## Reaching a set minimum direct gap in AlB2N3 (C2/m) by varying the pressure

The question is which pressure gives AlB2N3 (C2/m) a minimum direct gap of 3.05 eV, to within 0.01 eV. I answered it with LDA calculations in GPAW 26.7.0. The structures were relaxed with r2SCAN+rVV10 beforehand. Runs are only available at 0, 0.5, 1 and 1.5 GPa.

First run at 0 GPa, result 2.93 eV. The value from the first run, at the edge of the available settings, is too low. That leaves one direction only, and 1 GPa gives 3.01 eV. A straight line through the last two runs reaches the target at about 1.50 GPa. The nearest available setting is 1.5 GPa, which gives 3.05 eV. That is within the tolerance, so the search stops here.